**Determination of the biaxial strain in the (001) plane at which Ni3Cu5 (Cm) attains a prescribed mean nearest-neighbour distance**

The aim is to find the biaxial strain in the (001) plane that brings the mean nearest-neighbour distance of Ni3Cu5 (Cm) to 2.497 Å, within 0.001 Å. This is done by a sequence of calculations with EAM in LAMMPS. The settings open to calculation are restricted to 0, +0.75, +1.5 and +2.25 %.

A first calculation is made at +1.5 %, giving 2.502 Å. This value is too high. Since a single run does not show in which direction to proceed, a second run is made at +2.25 %. It gives 2.496 Å. With this result the target of 2.497 Å is reached within the tolerance, and the search is ended.